Among 11 crystals that contain antimony, one is sought whose effective hole mass equals 1.642 mₑ to within 0.060 mₑ. Candidates are calculated in turn with PBE, using GPAW 26.7.0. Structural relaxation preceded these calculations and was carried out with PBEsol. For each of the candidates, the minimum direct gap is already known from previous calculations and is shown below.

| candidate | minimum direct gap (eV) |
|---|---|
| KBeSb (P6_3/mmc) | 1.31 |
| Al3GaSbAs3 (Ima2) | 0.56 |
| AlBSbP (P3m1) | 1.30 |
| Ga8SbAs6P (Pmm2) | 0.42 |
| Al5InSb6 (Pmm2) | 1.15 |
| ScAl2InSb4 (Pmm2) | 0.87 |
| BSbO4 (I4_1/amd) | 1.69 |
| TaSbO5 (P2/m) | 1.62 |
| Ga4SbAsP2 (I-4) | 0.81 |
| Al3Ga2Sb2As3 (Cm) | 1.00 |
| Ta3SbO10 (Pmm2) | 1.98 |

For crystals that contain antimony, previous results indicate that the effective hole mass is mostly larger where the minimum direct gap is larger. The choice of the next candidate is based on this trend.

Starting with Al3GaSbAs3, one obtains an effective hole mass of 0.192 mₑ. This is too low, so a crystal with a larger minimum direct gap is taken next: TaSbO5, whose minimum direct gap is 1.62 eV. It gives 1.620 mₑ. The search thus ends with this crystal, whose value matches the target of 1.642 mₑ within the tolerance.